Here's the question. At what biaxial strain in the (0001) plane does the density of states near the Fermi level of LaRu3Si2 (P6/mmm) reach 0.68 states/eV per atom, within 0.02 states/eV per atom? We answer it with PBE calculations in FLEUR MaX-R8.1. We didn't relax the structures in this step. They'd been relaxed with PBEsol before. Runs are possible at 0, +1.5, +3 and +4.5 %. That's the full list.

The first run is at 0 %, and it gives 0.87 states/eV per atom. Too high at the extreme setting. So we can drop that end and look only the other way. +3 % is next. The result is 0.69 states/eV per atom. Close enough to 0.68 states/eV per atom. We can stop.